# Finding the share of P replaced by As that gives InP (wurtzite) the wanted mean nearest-neighbour distance

For InP (wurtzite), I look for the share of P replaced by As that brings the mean nearest-neighbour distance to 2.6257 Å, with a tolerance of 0.0050 Å. Each run is a PBE calculation in GPAW. I can only run the calculation at the following settings: 0, 25, 50, 75 and 100 %.

At 0 % the calculation gives 2.5727 Å. Since I began at an extreme setting and the value was too low, every remaining candidate lies on one side of it. I therefore move to 50 % and obtain 2.6028 Å. I am moving the right way but have not arrived yet. The next run, at 75 %, gives 2.6276 Å. That is close enough to the target of 2.6257 Å, and I stop after three runs.